**Search over biaxial strain in the (0001) plane for a target band gap of Si3Ge3N8 (R-3m)**

For Si3Ge3N8 (R-3m), the biaxial strain in the (0001) plane is varied until the band gap is within 0.006 eV of 2.538 eV. All runs use RPBE in SIESTA. Before the property calculations, each structure was relaxed with PBE. The data set contains runs at 0, +0.5, +1 and +1.5 % and at no other settings.

Run 1: 0 %, result 2.561 eV.

Result of the first run, at an extreme setting: too high. Settings on one side are therefore excluded, and +0.5 % is run next. It gives 2.556 eV.

The previous step was too small. Going further, to +1 %, gives 2.542 eV.

This is within the tolerance, and the search ends.